Sought: the pressure at which HfN (rock salt) has a lattice parameter a of 4.440 Å, within 0.004 Å. Calculated with LDA in VASP. No settings other than 0, 5, 10 and 20 GPa are available for runs.

A first run at 0 GPa yields 4.463 Å.
The current value is too high. It is known that pressure usually shortens the lattice parameters. The next setting is therefore 5 GPa, giving 4.440 Å.
That is close enough to the target, so the search stops here.